**Finding a wanted Debye temperature among crystals of four elements**

The task is to find, among 10 crystals of four elements, a crystal with a Debye temperature of 423.1 K, within 20.0 K. Each candidate is calculated in turn with MACE-MPA-0 in MACE.

Here are the candidates together with their known mean atomic mass.

| candidate | structure | mean atomic mass (u) |
|---|---|---|
| Ti4VCN4 | Immm | 31.04 |
| SiGe2SnO8 | Cmmm | 35.00 |
| MnFe3NiPt3 | P2/m | 108.30 |
| NaGa2AgTe4 | I-4 | 97.59 |
| K2Ca2SbAs | P4mm | 59.17 |
| Ba3ZrSn2O9 | P4/mmm | 58.98 |
| Cs2Pd2PtSe4 | Fmmm | 109.96 |
| Sr2ZrTiO6 | Amm2 | 41.03 |
| Al3InSbAs3 | R3m | 67.79 |
| Li2Al2SeS3 | C2 | 30.37 |

For crystals of four elements, earlier results suggest a simple guide: a higher mean atomic mass usually comes with a lower Debye temperature.

For Cs2Pd2PtSe4, the first candidate, we obtain 117.3 K.

That is too low, so the next candidate should have a lower mean atomic mass: K2Ca2SbAs, with 59.17 u. It gives 213.5 K.

With the result below the target, the next choice is SiGe2SnO8, which has a lower mean atomic mass of 35.00 u. Its result is 722.5 K.

From a straight line through the last two points, the target should sit at a mean atomic mass of about 49.22 u. Sr2ZrTiO6, at 41.03 u, is the closest one left and gives 428.0 K.

This crystal is the one we were looking for, and the search stops here.